Tuning the volume per atom of AlGaCu2O4 (P-3m1) by biaxial strain in the (0001) plane

The aim was to find the biaxial strain in the (0001) plane at which AlGaCu2O4 (P-3m1) attained a volume per atom of 11.21 Å³ within 0.03 Å³. Calculations were performed with MACE-MPA-0 in MACE. Only the settings 0, +1, +2 and +3 % were available for the calculations.

At 0 %, the initial run resulted in 10.86 Å³. The value obtained so far was too low. Since stretching a crystal usually gives it more volume, the search moved to +2 %, which gave 11.21 Å³. The result was accordingly accepted as matching the target of 11.21 Å³, and the search was stopped.